**Matching a required volume per atom within crystals that contain arsenic**

Which of 15 crystals that contain arsenic has a volume per atom of 18.51 Å³, to within 0.50 Å³? Each candidate is calculated in turn with PBE+U in VASP.

Each candidate's mean atomic mass is available beforehand and is given in the table.

\begin{tabular}{lrr}
\hline
candidate & structure & mean atomic mass (u) \\
\hline
Na4Eu2SnAs4 & Cc & 74 \\
Ca9EuZn5As10 & Cm & 64 \\
CsMn3As5O19 & Cm & 35 \\
V2NiAs2O8 & P2\_1/c & 34 \\
CoAs3O9 & Cc & 33 \\
CrFeAsO5 & C2/c & 33 \\
Co2AgAsO4 & Pmn2\_1 & 46 \\
Cs2Fe2As2O9 & P-1 & 45 \\
GdNi4As12 & Im-3 & 76 \\
SrFe2As2O8 & R-3 & 37 \\
NaCoAsO4 & R-3 & 32 \\
CoAuAsO4 & P2\_1/c & 56 \\
Gd4NiAs & P4/mcc & 127 \\
Li20Gd2ErAs6 & Fm-3m & 37 \\
Gd5Mg2As6 & Pbam & 99 \\
\hline
\end{tabular}

Candidates are picked using a trend seen in earlier results for crystals that contain arsenic, where a higher mean atomic mass mostly goes with a larger volume per atom.

Starting with Gd4NiAs, the result is 25.91 Å³.

The result exceeds the target, so a crystal with a lower mean atomic mass is needed. GdNi4As12, with 76 u, gives 18.06 Å³.

With this result the crystal sought has been found, and the search ends.